Searching over biaxial strain in the (001) plane for a target density in GaN (rock salt)

For GaN (rock salt) I wanted the biaxial strain in the (001) plane at which the density reaches 7.23 g/cm³, within 0.01 g/cm³. I searched for it with PBE calculations in VASP 6.6.1. The settings are limited to -4.5, -3, -1.5 and 0 %, so any run has to use one of them.

My first run was at 0 %. It gave 7.13 g/cm³. The value so far is too low. Since stretching a crystal usually lowers its density, I moved to −1.5 %, which gave 7.23 g/cm³. Since this lies within the tolerance, no further runs were needed. The search took two runs in total.